## Screening crystals of space group I4/mmm by density

Calculations with PBE+D3(BJ) in CP2K 2026.2 are run on 12 crystals of space group I4/mmm, one after the other, until one has a density of 4.585 g/cm³ within 0.300 g/cm³. The candidates and their known mean atomic mass are listed here.

```
candidate,mean atomic mass (u)
K3BrCl2,45
CuSn2,100
Bi2TeO2,116
Ba8As4H2O,94
In2TeS2,84
InHg2,172
Al3Cu,36
SrAl4,39
In2Cu,98
Al3Sn,50
CuBi2O4,78
LaB2,54
```

Among crystals of space group I4/mmm, earlier results link a higher mean atomic mass to a higher density in most cases. We use this to choose.

First candidate: CuSn2. Result: 7.728 g/cm³. The result exceeds the target. We move to LaB2, with a lower mean atomic mass of 54 u, and get 4.781 g/cm³. This crystal is the one that was looked for.